**Finding the biaxial strain in the (100) plane that gives Mo4Se3S5 (Cm) a chosen minimum direct gap**

At which biaxial strain in the (100) plane does the minimum direct gap of Mo4Se3S5 (Cm) come to 1.243 eV, within 0.010 eV? The following runs with PBE+D3(BJ) in VASP 6.6.1 settle this. Only the settings -3.6, -2.4, -1.2 and 0 % can be used for runs.

Our first setting is -3.6 %. The result is 1.046 eV.

With the first result too low and the first setting already at the edge of the range, there is only one direction left to search. Running -2.4 % next gives 1.126 eV.

A linear estimate based on the last two runs points to about -0.6 %. At -1.2 %, the closest setting available, we obtain 1.203 eV.

The result moved toward the target without reaching it, so the next run goes further, to 0 %, and gives 1.272 eV.

No available setting meets the tolerance. The neighbouring settings -1.2 % and 0 % bracket the target of 1.243 eV, yet both miss it. Of these, 0 % comes closest with 1.272 eV. Interpolating linearly between their results puts the target at about -0.5 %.